One candidate at a time, the band gap of 14 crystals of space group P3m1 is calculated with MGGAC in VASP 6.6.1 until one comes to 2.32 eV within 0.10 eV. Before the calculations, the structures were relaxed using r2SCAN.

The mean atomic mass of each candidate is already known and is listed below.

```
candidate	mean atomic mass (u)
Zn3Te2S	80.6
Si3GeC4	25.6
Al5InP6	36.3
Nb2CoNi2Si4	52.7
Al5InSb6	81.7
GaInAs2	83.6
ZrZnN2	46.2
Sc2AlInN4	36.0
GaAgSe2	83.9
Ge3Sn2C	77.9
Al5InAs6	58.3
CoNi2Mo2Si4	53.4
Al5InN6	27.8
CoNi2W2Si4	72.9
```

In crystals of space group P3m1, as earlier results show, a smaller band gap mostly accompanies a higher mean atomic mass. The search uses this as a guide.

Candidate one is Al5InP6: 2.16 eV. Too low, so the search moves to a lower mean atomic mass and takes Sc2AlInN4, with 36.0 u. The result is 2.34 eV. The search ends with Sc2AlInN4: 2.34 eV, within tolerance, after two runs.